Choosing the pressure that gives GaAlP2 (P3m1) a target lattice parameter a

Problem: at which pressure does the lattice parameter a of GaAlP2 (P3m1) reach 3.76 Å, within 0.01 Å? We answer this with PET-OMAD-S+D3(BJ) calculations in UPET 0.3.1. Calculations are available only at the following settings: 0, 2, 4 and 8 GPa.

At 0 GPa, the first result is 3.81 Å. Recall that pressure usually shortens the lattice parameters. The value so far being too high, the next run takes 4 GPa, and the result is 3.76 Å. We have reached the target of 3.76 Å within the tolerance, so we stop.